**The share of Co replaced by Ir required for a given lattice parameter c of TiAlCoRu (F-43m)**

Calculations with PBEsol in the unnamed code are used to find the share of Co replaced by Ir at which the lattice parameter c of TiAlCoRu (F-43m) comes to 5.94 Å, allowing a deviation of 0.01 Å. It should be understood that results can be obtained solely at 0, 33.3, 66.7 and 100 %.

Starting at 100 %, one obtains 6.04 Å. The first run used a setting at one end of the available range, and its result was too high. Only settings on one side therefore remain, and the next run uses 66.7 %, which gives 6.00 Å. The last step went in the right direction but not far enough. The next run, at 33.3 %, gives 5.95 Å. The result is thus close enough to the target, and the search is complete after three runs.